Question: at which biaxial strain in the (001) plane does the density of Fe2Co2N (P4/mmm) reach 7.74 g/cm³, within 0.02 g/cm³? Calculations with PBE in VASP answer it. Runs are possible only at -1.6, -0.8, 0, +0.8 and +1.6 %.

The first run, at 0 %, gives 7.67 g/cm³. With the value too low, the search turns to -0.8 %, because stretching a crystal usually lowers its density. The run gives 7.75 g/cm³. The value falls within the tolerance. No further run is needed. The runs, interpolated, place exactly 7.74 g/cm³ at roughly -0.700 %.